Tuning the volume per atom of Al3B5N8 (P-6m2) by pressure

Find the pressure at which Al3B5N8 (P-6m2) has a volume per atom of 9.960 Å³, within 0.070 Å³. The runs use rev-vdW-DF2 in VASP. Only the settings 0, 2, 4, 6 and 8 GPa can be used for runs.

Start at 2 GPa: the result is 10.583 Å³. Because pressure lowers the volume per atom, a result that is too high calls for 4 GPa next. It gives 10.114 Å³. Right direction, but not far enough. Going on to 6 GPa gives 9.766 Å³. The search ends without a match: 4 GPa and 6 GPa are neighbouring settings whose results bracket 9.960 Å³, yet both miss the tolerance. Closest is 4 GPa (10.114 Å³). Linear interpolation places 9.960 Å³ at about 4.9 GPa.